To pin down the share of Ga replaced by In at which GaAlN2 (Cm) had a formation energy of -0.83 eV/atom, within 0.02 eV/atom, a series of MACE-MPA-0 runs was made in MACE 0.3.16. Only a fixed set of settings was available for the simulations: 0, 33.3, 66.7 and 100 %.

The initial run was made at 66.7 % and gave -0.80 eV/atom. That was too high, and a single run could not show which way to go, so a second run followed at 0 %. It gave -1.00 eV/atom. The results at 0 % and 66.7 % fell on either side of the target, so the search moved to 33.3 %, which gave -0.89 eV/atom. In the end the target of -0.83 eV/atom was bracketed but not met. The results for the neighbouring settings 33.3 % and 66.7 % both fell outside the tolerance, with 66.7 % nearer at -0.80 eV/atom. Joining them with a straight line gave an estimate of about 56 % for the point where the target would be reached.